## Adjusting pressure to reach a chosen mean nearest-neighbour distance in NbPb2BiO6 (P4/mmm)

Goal: a mean nearest-neighbour distance of 2.214 Å (within 0.002 Å) for NbPb2BiO6 (P4/mmm), to be reached by adjusting the pressure. All runs used MACE-MPA-0 in MACE 0.3.16. Runs were possible only at 0, 2, 4 and 6 GPa.

A first calculation at 2 GPa gave 2.233 Å. The value so far was too high. Since pressure usually brings the atoms closer together, the next run used 6 GPa, on the side this pointed to, and gave 2.213 Å.

With 2.213 Å at 6 GPa, the target was met. Search complete after two runs. Interpolated between runs: exactly 2.214 Å at about 5.80 GPa.